**Exercise: a search through crystals of space group Imm2 for a chosen minimum direct gap**

Using PBEsol in GPAW, we look for a crystal with a minimum direct gap of 3.65 eV, within 0.09 eV, among 11 crystals of space group Imm2. The candidates are calculated one by one. For the geometry, we used structures that had already been relaxed with r2SCAN. Before starting, here is the mean atomic mass of every candidate:

| candidate | mean atomic mass (u) |
|---|---|
| Al3SbAsP | 51.43 |
| AlIn2SbP2 | 73.39 |
| Cd3TeSeS | 95.98 |
| Al2InSb3 | 89.01 |
| Cd3Se2S | 87.87 |
| ZnCd2SeS2 | 72.22 |
| AlIn2As3 | 80.23 |
| SrCaZr2O6 | 40.61 |
| Ga3SbAsP | 72.80 |
| AlGa4P5 | 46.07 |
| NaNO2 | 17.25 |

Earlier results tell us something useful here: among crystals of space group Imm2, the minimum direct gap is mostly smaller when the mean atomic mass is higher. The choice of candidates follows this trend. Our first run is for Cd3Se2S, which gives 0.57 eV. Too low. Next is SrCaZr2O6, whose mean atomic mass is lower, at 40.61 u. Its result is 3.68 eV. The result is within the tolerance, and this crystal is the one the search was after.